The question taken up next concerns CaS (rock salt): which biaxial strain in the (001) plane gives it a strain normal to the plane of -0.459 %, to within 0.050 %? It is settled by calculations with PBE+D3 in CP2K. Calculations are available at -1.5, -0.75, +0.75 and +1.5 % and at no other settings.

At +0.75 %, the starting point, the result is -0.235 %. The value so far is too high. Since a crystal that is stretched in a plane usually gets thinner across it, the next setting is +1.5 %, which gives -0.467 %. With this result inside the tolerance, the search stops here, having taken two runs. An interpolation between the runs places the exact value of -0.459 % at about +1.474 %.